Among 9 crystals that contain nickel, one with a Young's modulus of 163.1 GPa, within 5.0 GPa, is sought. Calculations with SevenNet-0 in SevenNet 0.13.0 are run one candidate at a time.

Earlier calculations give the volume per atom of each candidate. The table lists these values.

| candidate | volume per atom (Å³) |
|---|---|
| Fe8Ni3Cu (P-3m1) | 11.62 |
| FeNi3B4 (Cm) | 8.05 |
| Fe2Ni9Pt (Cmmm) | 11.34 |
| Co3Ni3Pd (R3m) | 11.76 |
| NiAgSn2 (P-3m1) | 20.49 |
| InNi2Sb (Pmn2_1) | 16.57 |
| Ni2AuPtSi4 (Pm) | 14.26 |
| Co2NiPd (Pmmm) | 12.15 |
| Ni2W (Cmcm) | 12.41 |

Among crystals that contain nickel, a larger volume per atom mostly goes with a lower Young's modulus. This follows from earlier results and guides the search.

We start with Fe8Ni3Cu, which gives 65.8 GPa. This is under the target. Next is FeNi3B4, with a smaller volume per atom of 8.05 Å³. The result is 178.5 GPa. The result is above the target. The next choice is Fe2Ni9Pt, with a larger volume per atom of 11.34 Å³. It gives 160.7 GPa. The value fits the target within the tolerance. The search ends after three runs.